# Ni2AsP (C2/m): setting the change in volume per atom by changing the pressure

The target is a change in volume per atom of -4.012 % for Ni2AsP (C2/m), with a tolerance of 0.200 %. The pressure is varied, and each setting is calculated with MACE-MPA-0 in MACE 0.3.16. Only the values 2, 4, 6 and 8 GPa can be sampled in the calculations.

The search begins at 4 GPa, which gives -2.804 %.

This is too high. One run does not show which way to go, so a second run is made at 8 GPa. It gives -5.123 %.

A linear estimate from the last two runs puts the target near 6.1 GPa. The closest setting is 6 GPa. It gives -4.015 %.

This is within the tolerance of the target. The search ends here.